**Finding the biaxial strain in the (10-10) plane that gives K3NaCr2O8 (P-3m1) a chosen strain normal to the plane**

Here the strain normal to the plane of K3NaCr2O8 (P-3m1) should come out at -0.77 %, within 0.10 %. The unknown is the biaxial strain in the (10-10) plane. We search for it with PBEsol runs in VASP 6.6.1. Only a fixed set of settings is allowed: -2, -1, +1 and +2 %.

To begin, we take -2 %. This yields 1.46 %. The current value is too high. It is known that a crystal that is stretched in a plane usually gets thinner across it. This points towards -1 %, which gives 0.68 %. On a straight line through the last two results, the target lies at about +0.9 %. At +1 %, the nearest available setting, we get -0.71 %. This is within the tolerance, so the search ends.